To find a crystal with a maximum zone-centre phonon frequency without LO shift of 248 cm⁻¹, within 20 cm⁻¹, among 11 crystals that contain indium, the candidates are calculated successively with SevenNet-l3i5 in SevenNet. For each candidate, the mean atomic mass is already available and is listed below.

```
candidate    structure  mean atomic mass (u)
InCu5Sn2          Pmm2                    84
In2Pb3O5F2      I4/mmm                    81
YSc2InN4         I-4m2                    44
In2O             Pn-3m                    82
InNiAg            P3m1                    94
In3AgAs2Se2      P-4m2                    95
AlInO3          I4/mcm                    38
Mg2Al3InO8        R-3m                    27
Ga2InAs2N         P3m1                    70
InAg2AuPd          R3m                   127
AlInHgSe2O2         C2                    76
```

Previous results for crystals that contain indium indicate that the maximum zone-centre phonon frequency without LO shift is mostly lower where the mean atomic mass is higher. This relation informs the selection.

1. Mg2Al3InO8 is calculated first and gives 669 cm⁻¹.
2. The result lies above the target. A candidate with a higher mean atomic mass is therefore selected, namely AlInHgSe2O2, at 76 u, and its calculation yields 735 cm⁻¹.
3. Contrary to the rule of thumb, the calculation for AlInHgSe2O2 moves the result away from the target, so factors other than the mean atomic mass must play a part. The search continues. Being too high, this value points to a crystal with a higher mean atomic mass. InAg2AuPd, with 127 u, is calculated next and gives 183 cm⁻¹.
4. This result is too low, so a crystal with a lower mean atomic mass is taken next: In3AgAs2Se2, with a mean atomic mass of 95 u. It gives 205 cm⁻¹.
5. The result lies below the target. A candidate with a lower mean atomic mass is therefore selected, namely InNiAg, at 94 u, and its calculation yields 251 cm⁻¹.

Accordingly, this is the crystal that was looked for, and no further candidates need be examined.